### Which of the crystals of space group P-62m comes closest to the target elastic constant C12

Which of 12 crystals of space group P-62m has an elastic constant C12 of 166.7 GPa, within 5.0 GPa? To answer this, we calculated the elastic constant C12 of the candidates one at a time, with PET-OMat-S in UPET.

The table below lists the volume per atom of the candidates, taken from calculations carried out earlier.

| candidate | volume per atom (Å³) |
|---|---|
| La2Zn6Sn3 | 22.4 |
| Mg10ZnPb | 22.6 |
| LiMgP | 15.9 |
| NbWSi | 15.7 |
| Y3Te3N | 28.4 |
| CoPdSi | 12.7 |
| K5AgSe3 | 37.8 |
| Zr6GaTe2 | 22.0 |
| PdPtGe | 15.8 |
| Fe6SiGe2 | 12.3 |
| AlRu3W3Si2 | 14.4 |
| ThCoSn | 21.2 |

Earlier results for crystals of space group P-62m show that those with a larger volume per atom mostly have a lower elastic constant C12, and this was used to guide the choice of candidates. The search opened with NbWSi, which gave 157.1 GPa. With the value below the target, we moved to AlRu3W3Si2, whose volume per atom of 14.4 Å³ is smaller, and found 168.1 GPa. This is the crystal that was sought, so the search ended here after two runs.